**A worked search: the maximum zone-centre phonon frequency without LO shift of crystals that contain zirconium**

In this example we had 13 crystals that contain zirconium and wanted to find one with a maximum zone-centre phonon frequency without LO shift of 549.41 cm⁻¹, within 20.00 cm⁻¹. We calculated the maximum zone-centre phonon frequency without LO shift with PET-OMat-S in UPET 0.3.1, one candidate at a time.

Before starting, we collected the known mean atomic mass of each candidate in a table.

| candidate | structure | mean atomic mass (u) |
|---|---|---|
| ZrSnO4 | Cmmm | 45.66 |
| BaZrPI | R3m | 96.61 |
| ZrFe2Sn2 | I4/mmm | 88.07 |
| SrZrN2 | R-3m | 51.71 |
| Zr2Pb3Se7 | I4/mmm | 113.07 |
| ZrTaInC | P-6m2 | 99.75 |
| SrZrAl2O6 | R32 | 32.88 |
| Zr5Al2C3 | R-3m | 54.61 |
| K2ZrWO6 | P4/mmm | 44.93 |
| Zr4Nb2C3N3 | P3m1 | 52.40 |
| BaZrInSi2 | Cmmm | 79.91 |
| ZrV6N7 | R-3 | 35.35 |
| Zr3HfCN3 | R3m | 63.27 |

Among crystals that contain zirconium, a higher mean atomic mass had mostly gone together with a lower maximum zone-centre phonon frequency without LO shift in earlier results. This pattern helped us decide which candidate to try.

We began with BaZrPI and obtained a maximum zone-centre phonon frequency without LO shift of 306.38 cm⁻¹.

This was too low, so next we chose a crystal with a lower mean atomic mass: Zr3HfCN3, whose mean atomic mass is 63.27 u. It gave 575.84 cm⁻¹.

Since the value was too high, the next candidate needed a higher mean atomic mass. We took BaZrInSi2 (79.91 u), which gave 422.47 cm⁻¹.

At this point the search stopped without a match. Based on the results so far and the rule that guided the search, the crystal we wanted should have had a mean atomic mass between 63.27 u and 79.91 u, but none of the untried candidates fell in that range. The closest result came from Zr3HfCN3, with 575.84 cm⁻¹.